## Tuning the change in volume per atom of W4TeSe4S3 (P3m1) by pressure

For W4TeSe4S3 (P3m1), the aim is a change in volume per atom of -3.688 % within 0.100 %, reached by varying the pressure. The runs use r2SCAN+D3(BJ) in VASP. Runs can be carried out at 0.5, 1, 1.5 and 2 GPa, and at no other setting.

A first calculation at 1 GPa yields -2.056 %. To learn which way to move from a value above the target, a second calculation is carried out at 1.5 GPa. It gives -2.922 %.

By a linear estimate through the last two points, the target lies at about 1.94 GPa. The next run therefore uses 2 GPa and gives -3.708 %. With the result inside the tolerance, the search is complete after three runs.